Si6Ge (R3m): matching a target minimum direct gap through the biaxial strain in the (0001) plane

The task was to find the biaxial strain in the (0001) plane that brought the minimum direct gap of Si6Ge (R3m) to 0.987 eV, within 0.030 eV. Each run was a TPSS calculation done in VASP 6.6.1. The structures used here came from an earlier relaxation with PBEsol. We could only run calculations at -1, 0, +1 and +2 %, so we limited the search to these settings.

We started at 0 % and got 1.466 eV. We were above the target and did not yet know the direction, so we tested +1 %. The result was 1.237 eV. A straight line through the last two runs reached the target at about +2.1 %. The nearest setting available was +2 %, which gave 0.973 eV. That result fell within the tolerance of the target, and we ended the search after three runs.